The task was to find which of 9 crystals that contain germanium had a formation energy of -0.4497 eV/atom, within 0.1000 eV/atom. The formation energy was calculated with PBEsol in Quantum ESPRESSO 7.5 for one candidate at a time. The table below lists the mean nearest-neighbour distance of each candidate, taken from earlier calculations.

| candidate | structure | mean nearest-neighbour distance (Å) |
|---|---|---|
| SiGePbC | P3m1 | 2.1184 |
| Si3Ge3Sn2 | R3m | 2.4552 |
| KBaGeO3F | P-6m2 | 2.0909 |
| Ba2SrAl3Ge3H3 | R3 | 2.1378 |
| Ti2NiPtGe2 | R3m | 2.4436 |
| Hf2SiGeO8 | Cmm2 | 1.8732 |
| TiNbGe2 | Amm2 | 2.7050 |
| TiSiGe | C2/c | 2.5624 |
| HfSi2GeO8 | C222 | 1.8188 |

Earlier results for crystals that contain germanium showed that those with a larger mean nearest-neighbour distance mostly had a higher formation energy, and this was used to guide the choice of candidates.

The first candidate was TiSiGe, with a calculated formation energy of -0.5765 eV/atom. To bring the value up, a candidate with a larger mean nearest-neighbour distance was needed. The choice was TiNbGe2, at 2.7050 Å, and its result was -0.4110 eV/atom. Since this was close enough to -0.4497 eV/atom, this crystal was the one looked for and the search ended after two runs.